Maximum instantaneous d-shell moment among crystals that contain sulfur

The aim is to find, among 11 crystals that contain sulfur, one with a maximum instantaneous d-shell moment of 1.84 μB within 0.03 μB. Candidates are calculated one after the other with PBEsol+DMFT in w2dynamics. The geometries were taken from an earlier relaxation with r2SCAN. DMFT describes the paramagnet at 600 K. The maximum lasting d-shell moment of each candidate, known from earlier calculations, is listed below.

\begin{tabular}{lrr}
\hline
candidate & structure & max. lasting moment of a d shell (μB) \\
\hline
VGaS2 & R-3m & 0.39 \\
Ti5Se2S2 & C2/m & 0.23 \\
VGeS4 & I4\_1md & 0.65 \\
TiS & I4\_1md & 0.00 \\
V5S4 & I4/m & 0.25 \\
Fe2S3 & R-3c & 0.32 \\
RuS2 & rutile & 0.06 \\
SrPdS2O & Cmcm & 0.16 \\
BaNiS3 & P6\_3/mmc & 0.03 \\
MnS & rock salt & 4.54 \\
Ti3NiS6 & R-3 & 0.31 \\
\hline
\end{tabular}

Among crystals that contain sulfur, a larger maximum lasting d-shell moment has mostly gone with a larger maximum instantaneous d-shell moment in earlier results, and the search uses this as a guide.

Starting with MnS, the result is 4.58 μB. This is too high, so a crystal with a smaller maximum lasting d-shell moment is next: VGeS4, with a maximum lasting d-shell moment of 0.65 μB. It gives 1.84 μB. This crystal meets the target of 1.84 μB within the tolerance, and the search stops.